### Screening of crystals of two elements for a target longitudinal speed of sound

To identify which of 14 crystals of two elements reaches a longitudinal speed of sound of 2.9 km/s within 0.1 km/s, the longitudinal speed of sound is calculated candidate by candidate with PET-OMat-S as implemented in UPET 0.3.1.

Each candidate's mean atomic mass, already known, is given in the table below.

```
candidate          mean atomic mass (u)
Mn2Al (I4/mmm)                     45.6
NbMo (CsCl type)                   94.4
WMo3 (P2/m)                       117.9
RhRu3 (P-6m2)                     101.5
Ni2Pd (I4/mmm)                     74.6
GdPt5 (P6/mmm)                    188.8
FeP (I4/mmm)                       43.4
Na9Pb4 (Cmcm)                      79.7
FeRh (CsCl type)                   79.4
CoIr (Pm)                         125.6
Si5Sn (P3m1)                       43.2
Y3Pt4 (R-3)                       149.6
LiAu2 (CdI2 type)                 133.6
BaGa2 (P6/mmm)                     92.3
```

Earlier results indicate that, within crystals of two elements, the longitudinal speed of sound mostly falls as the mean atomic mass rises: those with a higher mean atomic mass have a lower longitudinal speed of sound. The search was directed on this basis.

1. The first crystal examined is Ni2Pd, and its longitudinal speed of sound is 5.3 km/s.
2. The result lies above the target. Accordingly, LiAu2, whose mean atomic mass of 133.6 u is higher, is calculated next and gives 2.9 km/s.

The target of 2.9 km/s is reached within the tolerance, and the search was completed after two runs with this crystal.